The aim was to find the share of Y replaced by Sc at which the elastic constant C11 of YB2 (P6/mmm) reached 376.61 GPa, within 7.00 GPa. This was determined by calculations with PBEsol in VASP. Only the settings 0, 25, 75 and 100 % were accessible to the calculations.

At 100 %, the initial calculation yielded 514.85 GPa. Because the opening run sat at an extreme of the range and its result exceeded the target, the search continued from the one side left open. Setting 75 % was tried next and yielded 472.05 GPa. A linear estimate from the last two runs placed the target near 19 %. The run was made at the closest available setting, 25 %, and gave 403.40 GPa. Drawing a straight line through the two most recent results gave an estimate of about 5 %. At 0 %, the nearest setting available, the value was 381.27 GPa. As this was within the tolerance, the search stopped at that point.

The runs were made in the order shown in the table below.

| share replaced (%) | C11 (GPa) |
|---|---|
| 100 | 514.85 |
| 75 | 472.05 |
| 25 | 403.40 |
| 0 | 381.27 |